Searching films with (101) faces that contain iron for a wanted surface energy

This search asks which of 11 films with (101) faces that contain iron reaches a surface energy of 1.84 J/m², within 0.06 J/m². We use MACE-MPA-0 in MACE and calculate one candidate at a time. We begin with what earlier calculations tell us: the mean nearest-neighbour distance of every candidate, shown in the table below.

```
candidate      crystal structure    film  mean nearest-neighbour distance (Å)
RbFe2As2(101)             I4/mmm   7.2 Å                               2.5761
LaFeSi(101)               P4/nmm  10.5 Å                               2.4725
Fe2B(101)                 I4/mcm   4.8 Å                               2.0730
SrFe2As2(101)             I4/mmm  11.3 Å                               2.4932
CaFe2As2(101)             I4/mmm   7.5 Å                               2.4669
BaFe2As2(101)             I4/mmm  11.2 Å                               2.5177
CsFe2As2(101)             I4/mmm  10.8 Å                               2.5648
CaFe2P2(101)              I4/mmm  10.7 Å                               2.3461
FePt(101)                 P4/mmm   8.7 Å                               2.6434
Al3Fe4(101)               I4/mmm   8.7 Å                               2.4534
FeNi(101)                 P4/mmm  10.1 Å                               2.4779
```

For films with (101) faces that contain iron, earlier results show that the mean nearest-neighbour distance and the surface energy mostly move in opposite directions, so that a larger mean nearest-neighbour distance goes with a lower surface energy. We used this trend to pick the next candidate.

Our first choice is RbFe2As2(101), with a calculated surface energy of 0.70 J/m². That is too low. The next candidate should have a smaller mean nearest-neighbour distance, so we choose CaFe2P2(101), with 2.3461 Å, and obtain 1.60 J/m². The result is below the target. Following the rule of thumb, we turn to a smaller mean nearest-neighbour distance and try Fe2B(101) (2.0730 Å), which gives 2.75 J/m². In all, three runs were made. Read together with the rule behind the search, their results put the mean nearest-neighbour distance of the wanted crystal between 2.0730 Å and 2.3461 Å. No remaining candidate has a mean nearest-neighbour distance in that range, so the search ends without a result. The closest was CaFe2P2(101), at 1.60 J/m².